## Selection from crystals that contain carbon on the basis of minimum direct gap

This memo sets out a search among 12 crystals that contain carbon for a minimum direct gap of 2.08 eV within 0.30 eV, calculating one candidate at a time with HSE06 in the unnamed code. The geometries used here are those obtained from an earlier relaxation with PBEsol. The candidates and their known mean atomic masses are listed below.

```json
[
  {"candidate": "Sc4TeSeC2", "structure": "R3m", "mean atomic mass (u)": 51},
  {"candidate": "MgCO3", "structure": "R-3c", "mean atomic mass (u)": 17},
  {"candidate": "TiC", "structure": "zinc blende", "mean atomic mass (u)": 30},
  {"candidate": "Sr6TeCN2", "structure": "P4/mmm", "mean atomic mass (u)": 69},
  {"candidate": "RbSeCF3", "structure": "P2_1/c", "mean atomic mass (u)": 39},
  {"candidate": "SnC2O6", "structure": "C222", "mean atomic mass (u)": 27},
  {"candidate": "SiGeSnCO8", "structure": "Imm2", "mean atomic mass (u)": 30},
  {"candidate": "RbCOF3", "structure": "P2_1/c", "mean atomic mass (u)": 28},
  {"candidate": "SnC", "structure": "zinc blende", "mean atomic mass (u)": 65},
  {"candidate": "SiC3O8", "structure": "C2", "mean atomic mass (u)": 16},
  {"candidate": "Ag2CO3", "structure": "C2/m", "mean atomic mass (u)": 46},
  {"candidate": "Sr6CSN2", "structure": "P4/mmm", "mean atomic mass (u)": 60}
]
```

For crystals that contain carbon, previous results indicate that the minimum direct gap is mostly smaller where the mean atomic mass is higher. The choice of the next candidate follows this trend. The first calculation, for RbSeCF3, yields 4.86 eV. Being too high, this points towards a higher mean atomic mass. The candidate Sc4TeSeC2, with a mean atomic mass of 51 u, gives 0.98 eV. From the last two results, a linear estimate puts the target at a mean atomic mass of roughly 48 u. Among those left, Ag2CO3 is nearest with 46 u. It yielded 1.94 eV. This crystal fits the target, and the search stops here.